The task is to pick out, among 14 crystals that contain cadmium, one with a density of 7.436 g/cm³, within 0.200 g/cm³. Each candidate is calculated in turn with PBE in VASP.

Each candidate comes with a known mean atomic mass, collected in the table below.

```json
[
  {"candidate": "InCdTe2", "structure": "I4/mcm", "mean atomic mass (u)": 120.6},
  {"candidate": "CdMo", "structure": "P4/mmm", "mean atomic mass (u)": 104.2},
  {"candidate": "Cd3NiO", "structure": "Pm-3m", "mean atomic mass (u)": 82.4},
  {"candidate": "ZnCd2SeS2", "structure": "I4/mmm", "mean atomic mass (u)": 72.2},
  {"candidate": "CdC4", "structure": "Im-3m", "mean atomic mass (u)": 32.1},
  {"candidate": "Na2Cd", "structure": "rutile", "mean atomic mass (u)": 52.8},
  {"candidate": "Cd3HgTe4", "structure": "P-43m", "mean atomic mass (u)": 131.0},
  {"candidate": "Cd2Se3S", "structure": "R-3m", "mean atomic mass (u)": 82.3},
  {"candidate": "Zn2CdSeS2", "structure": "P-4m2", "mean atomic mass (u)": 64.4},
  {"candidate": "MgCdTeS", "structure": "P3m1", "mean atomic mass (u)": 74.1},
  {"candidate": "Sc2Cd", "structure": "cubic Laves", "mean atomic mass (u)": 67.4},
  {"candidate": "Cd3C", "structure": "Pmmn", "mean atomic mass (u)": 87.3},
  {"candidate": "CdSb2O2", "structure": "P-3m1", "mean atomic mass (u)": 77.6},
  {"candidate": "BeCd2S3", "structure": "P6mm", "mean atomic mass (u)": 55.0}
]
```

Earlier results for crystals that contain cadmium offer a useful guide: among them, a higher mean atomic mass mostly goes with a higher density. That pattern shapes the choice of which candidate to try.

1. The calculation begins with Cd2Se3S and returns 5.351 g/cm³.
2. That is too low, so the next candidate should have a higher mean atomic mass: CdMo, with 104.2 u. It gives 9.724 g/cm³.
3. Joining the last two results with a straight line points to a mean atomic mass of about 92.7 u. Among those still untried, Cd3C (87.3 u) is nearest, and its result is 7.508 g/cm³.

That falls inside the tolerance, so this is the crystal the search set out to find.